# Tuning the lattice parameter a of MoSnSeS3 (P3m1) through the pressure

For MoSnSeS3 (P3m1), the pressure is to be found at which the lattice parameter a comes to 3.50 Å, with a tolerance of 0.01 Å. The runs are done with r2SCAN+rVV10 in the unnamed plane-wave code. No settings other than 0, 1.5, 3 and 6 GPa are accessible for the runs.

At 0 GPa, a value of 3.52 Å is found in the first run.

It is known that pressure usually shortens the lattice parameters. With the current value too high, the search was therefore moved to 3 GPa, which gave 3.48 Å.

A straight line through the last two runs reaches the target at about 1.5 GPa. The nearest available setting, 1.5 GPa, gives 3.50 Å.

This result is accepted, as it falls within the tolerance of the target. The search required three runs.